**Target maximum zone-centre phonon frequency without LO shift among crystals of three elements**

The question here is which of the 11 crystals of three elements comes to a maximum zone-centre phonon frequency without LO shift of 333.64 cm⁻¹, to within 20.00 cm⁻¹. Calculations are done one candidate at a time, with MACE-MPA-0 in MACE 0.3.16.

Values of volume per atom from earlier calculations are listed for every candidate below.

| candidate | structure | volume per atom (Å³) |
|---|---|---|
| VZnO3 | Cmcm | 14.691 |
| ZnPb4Te5 | C2/m | 33.123 |
| Zr2NiPt | P2_1/m | 18.211 |
| TaReB | Fmmm | 12.406 |
| Al6AsP5 | Cm | 21.435 |
| Rb4VS4 | P-43m | 32.525 |
| Hf5NbC4 | P-3m1 | 14.950 |
| Zn6Te5O | P31m | 25.669 |
| CsAlSe2 | Fd-3m | 39.781 |
| IrSnO4 | Cmmm | 11.962 |
| ZrRu3N4 | Cmmm | 10.491 |

The choice was guided by earlier results for crystals of three elements: where the volume per atom is larger, the maximum zone-centre phonon frequency without LO shift is mostly lower.

Hf5NbC4 is calculated first and gives 590.97 cm⁻¹. As the result exceeds the target, the next candidate has a larger volume per atom. Al6AsP5 (21.435 Å³) yields 411.79 cm⁻¹. Draw a straight line through the last two results. It reaches the target near a volume per atom of 24.263 Å³. The closest remaining candidate is Zn6Te5O (25.669 Å³), and it gives 405.09 cm⁻¹. Too high. Moving to a larger volume per atom, the search takes Rb4VS4, at 32.525 Å³, which returns 349.96 cm⁻¹. As this is close enough to the target of 333.64 cm⁻¹, no further crystals were examined.